### Selecting from sulfur-doped crystals by substitution energy

This section searches 9 sulfur-doped crystals for a substitution energy of 1.15 eV, within 0.20 eV. Each candidate is calculated in turn with PBEsol in the unnamed code. The following table gives the distance to the site's neighbours of each candidate. The values come from earlier calculations.

| candidate | crystal structure | defect | mean distance to neighbours (Å) |
|---|---|---|---|
| LiNbO3 | R3c | S-doped, cell of 40 atoms | 2.3500 |
| Sc2InN3 | P-3m1 | S-doped, cell of 24 atoms | 2.4183 |
| CdSnSb2 | R3m | S-doped, cell of 28 atoms | 2.7288 |
| MgAl2O4 | Cmcm | S-doped, cell of 70 atoms | 2.2020 |
| Ba2LaNbO6 | C2/m | S-doped, cell of 40 atoms | 2.4777 |
| Sc5InN6 | C2/m | S-doped, cell of 24 atoms | 2.4295 |
| TaP | I4_1md | S-doped, cell of 36 atoms | 2.5130 |
| MgSiN2 | P3m1 | S-doped, cell of 36 atoms | 2.3117 |
| Zn3Ga2Se6 | R3 | S-doped, cell of 33 atoms | 2.3571 |

Within sulfur-doped crystals, the substitution energy is mostly lower where the distance to the site's neighbours is larger. This rule from earlier results directs the search. The search starts with S-doped TaP. The result is -0.17 eV. This result is too low. A crystal with a smaller distance to the site's neighbours is therefore next. This is S-doped Sc2InN3, with a distance to the site's neighbours of 2.4183 Å. It gives 1.31 eV. The target of 1.15 eV is reached within the tolerance. This crystal is the answer, found after two runs.